Dependence of the film height of Sb2S2O (single layer) on strain along the line at right angles to a shortest lattice vector under uniaxial stress

For Sb2S2O (single layer), the strain along the line at right angles to a shortest lattice vector under uniaxial stress is sought that gives a film height of 3.07 Å, with a tolerance of 0.01 Å. All runs use r2SCAN in VASP. No setting other than 0, +1.2, +2.4 and +4.8 % can be used in the runs.

At +2.4 % the first result is 3.03 Å.

With the result below the target and only one point available, a probe at +4.8 % follows and yields 2.92 Å.

Estimate (straight line through the last two runs): about +1.5 %. Next run at +1.2 %, nearest available. Result: 3.07 Å.

This meets the target of 3.07 Å within the tolerance, and the search stops here.